Which of 13 iodine-doped crystals has a substitution energy of -0.6 eV, within 0.1 eV? I calculate the substitution energy with SevenNet-l3i5+D3(BJ) in SevenNet, one candidate at a time. From earlier calculations, I already have the change in volume per atom for every candidate:

| candidate | crystal structure | defect | change in volume (%) |
|---|---|---|---|
| Hf2Se3S | P3m1 | I-doped, cell of 24 atoms | 3.4 |
| Ga3InSeS3 | P3m1 | I-doped, cell of 32 atoms | 1.9 |
| NaAgBr2 | R-3m | I-doped, cell of 28 atoms | 1.5 |
| GaSe | P6_3/mmc | I-doped, +2.4% biaxial strain in the (0001) plane, cell of 32 atoms | 1.5 |
| PtSn3Se2S6 | Cm | I-doped, cell of 24 atoms | 3.5 |
| Ga3InTeSe3 | P3m1 | I-doped, cell of 32 atoms | 2.5 |
| W4Te3Se5 | P3m1 | I-doped, cell of 36 atoms | 0.6 |
| Zn2TeSe | P3m1 | I-doped, cell of 36 atoms | 0.3 |
| BaGa4Se7 | Pc | I-doped, cell of 24 atoms | 4.0 |
| Se | P3_221 | I-doped, cell of 27 atoms | 1.1 |
| Mg3ZnTe4 | P-43m | I-doped, cell of 32 atoms | 0.4 |
| Ga2CuAgTe2Se2 | C2 | I-doped, cell of 40 atoms | 0.5 |
| FeSe2 | Pnnm | I-doped, cell of 24 atoms | 2.5 |

Among iodine-doped crystals, those with a larger change in volume per atom have mostly shown a higher substitution energy in earlier results. I relied on this when selecting candidates.

For I-doped Hf2Se3S, the first candidate, I get 0.6 eV. Since the value is above the target, I choose I-doped Zn2TeSe, whose change in volume per atom is smaller at 0.3 %. Its result is -0.5 eV. So this crystal is the one I was looking for, found after two runs.